The problem is to find which of 13 crystals that contain sulfur has a density of 8.0 g/cm³, within 0.2 g/cm³. The density is calculated with WC in Quantum ESPRESSO, for one candidate at a time.

The mean atomic mass of each candidate is already known and is listed below.

| candidate | mean atomic mass (u) |
|---|---|
| CdHgSeS (P3m1) | 106.0 |
| MgZnHgS3 (P3m1) | 64.4 |
| Pb2TeS (P4/mmm) | 143.5 |
| Cd2TeS (P-4m2) | 96.1 |
| GeBiSbS4 (I-4m2) | 75.9 |
| CdZnS2 (Pmn2_1) | 60.5 |
| HfSO (P2_13) | 75.5 |
| SiS2 (Pa-3) | 30.7 |
| ZrSO (half-Heusler) | 46.4 |
| CdS (zinc blende) | 72.2 |
| LiHS (Pmc2_1) | 13.3 |
| La3TeS2 (I4/mmm) | 101.4 |
| HgS (zinc blende) | 116.3 |

Earlier results for crystals that contain sulfur show that those with a higher mean atomic mass mostly have a higher density as well. This guides the choice of the next candidate. The first calculation, for MgZnHgS3, yields a density of 4.8 g/cm³. Since the value is too low, the next candidate should have a higher mean atomic mass. We choose CdHgSeS (106.0 u), which gives 6.6 g/cm³. From a linear estimate based on the last two results, the target should lie at a mean atomic mass of about 138.4 u. The nearest candidate left is Pb2TeS (143.5 u), which gives 8.0 g/cm³. This meets the requirement, and the search is complete after three runs.